Goal: find the thickness of a film with (110) faces at which the mean nearest-neighbour distance of BPC2 (P222_1) is 1.630 Å, give or take 0.003 Å. The calculations are done with PBEsol in VASP. The available settings are 5.7, 8.6, 11.4 and 14.3 Å, and no others can be run.

The first result, at 5.7 Å, is 1.595 Å. With the first run at one end of the range and its value too low, the remaining choices all lie on one side. Running 8.6 Å gives 1.628 Å. This is close enough to the target of 1.630 Å, which ends the search after two runs.